Search over strain along [110] under uniaxial stress for a target mean nearest-neighbour distance of GaIn3P4 (P-43m)

For GaIn3P4 (P-43m), the strain along [110] under uniaxial stress is sought at which the mean nearest-neighbour distance equals 2.451 Å to within 0.001 Å. The runs were made in MACE 0.3.16 with MACE-MPA-0+D3(BJ). Calculations can be carried out only at the following settings: -3, -2, -1 and 0 %.

A first run was made at 0 %, giving 2.460 Å. The value obtained so far is too high. Since stretching a crystal usually moves its atoms apart, the next run is made with -1 %, which gives 2.455 Å. According to a straight line through the last two points, the target lies at about -1.8 %. A run at the nearest setting, -2 %, yielded 2.450 Å. As the target is reached within the tolerance, the search is stopped. Three runs were made in all.